# Identification among films that contain zirconium of a crystal with a given density of states near the Fermi level

From a set of 14 films that contain zirconium, a crystal with a density of states near the Fermi level of 1.06 states/eV per atom (tolerance 0.04 states/eV per atom) is sought. The calculations are carried out with PBEsol in the unnamed code, for one candidate at a time. The following table lists the mean nearest-neighbour distance of the candidates, taken from previous calculations.

| candidate | crystal structure | film | mean nearest-neighbour distance (Å) |
|---|---|---|---|
| ZrPtGe2(100) | Pmn2_1 | 4.1 Å | 2.6284 |
| ZrTaCu(100) | I4mm | 4.3 Å | 2.6688 |
| ZrTi2NbN4(11-20) | R3m | 6.1 Å | 2.0284 |
| ZrTaC2(010) | C2/m | 6.4 Å | 2.1330 |
| Zr2Rh(101) | I4/mcm | 10.5 Å | 2.6722 |
| ZrB2(10-11) | P6/mmm | 10.8 Å | 2.0154 |
| LuZrS2(001) | – | 11 Å, Zr at the surface | 2.5990 |
| Zr6GeBi2(10-10) | P-62m | 13.2 Å | 2.8209 |
| Zr2CN(110) | P4/mmm | 6.9 Å | 2.2507 |
| ZrN(110) | rock salt | 19.3 Å | 2.2306 |
| ZrAl3(100) | I4/mmm | 10.0 Å | 2.8160 |
| Zr4CN3(010) | C2/m | 8.0 Å | 2.1722 |
| ZrTiN2(110) | P4/mmm | 8.8 Å | 2.0985 |
| Zr3O2(10-11) | R-3c | 13.8 Å | 2.1915 |

The search is guided by earlier results for films that contain zirconium: in these, a larger mean nearest-neighbour distance is mostly accompanied by a higher density of states near the Fermi level. Calculated first, ZrTaCu(100) gives a density of states near the Fermi level of 1.33 states/eV per atom. With the value too high, Zr2CN(110) is chosen next for its smaller mean nearest-neighbour distance of 2.2507 Å. The calculation returns 0.27 states/eV per atom. A straight line through the last two results puts the target at a mean nearest-neighbour distance of about 2.5623 Å. Among the remaining candidates, LuZrS2(001) comes nearest, with 2.5990 Å, and it gives 0.53 states/eV per atom. This lies below the target. With its larger mean nearest-neighbour distance of 2.6284 Å, ZrPtGe2(100) is calculated next and gives 0.54 states/eV per atom. The search ends here without a match. Judging by the results obtained so far and by the rule that guided the search, the crystal sought should have a mean nearest-neighbour distance between 2.6284 Å and 2.6688 Å, yet none of the candidates not yet computed falls within that interval. The closest value found was that of ZrTaCu(100), at 1.33 states/eV per atom.